# Picking one of the films that contain indium by its surface energy

We have 15 films that contain indium to choose from. We want one with a surface energy of 0.714 J/m², give or take 0.050 J/m². Each candidate is calculated in turn with r2SCAN in VASP. We already know the mean nearest-neighbour distance of each candidate from earlier calculations:

```
candidate          crystal structure    film  mean nearest-neighbour distance (Å)
GaInAs2(11-20)                   R3m   6.2 Å                                 2.49
ScInO3(11-20)                   P3m1   6.7 Å                                 2.05
Sc3InN4(100)                  I4/mmm   4.5 Å                                 2.17
GaIn2Sb2As(010)                 Imm2   8.6 Å                                 2.79
Al2GaInTe3Se(010)               Immm   5.8 Å                                 2.79
Al2InPN2(11-20)                 P3m1   5.2 Å                                 1.96
YSc2InN4(100)                 I4/mmm   4.6 Å                                 2.19
GaInN2(11-20)                   R-3m   4.7 Å                                 2.14
YSc2In3N6(100)                  C2/m   7.0 Å                                 2.27
In2AsP(11-20)                   R-3m   5.9 Å                                 2.72
LaInO(100)                    P4/nmm   4.0 Å                                 2.47
Al2In(11-20)               CdI2 type   7.5 Å                                 2.81
Al2InP3(11-20)                  P3m1   4.0 Å                                 2.32
In5Sb3As2(11-20)                 R3m   6.7 Å                                 2.73
In2O3(010)                      Pbcn  11.1 Å                                 2.12
```

Among films that contain indium, a larger mean nearest-neighbour distance mostly goes with a lower surface energy, according to earlier results. That helps us pick the next candidate.

We begin with YSc2InN4(100) and get 1.018 J/m². That is too high. So next we pick a crystal with a larger mean nearest-neighbour distance: Al2InP3(11-20), at 2.32 Å. It gives 0.709 J/m². The search is over after two runs: this crystal is the one we were looking for.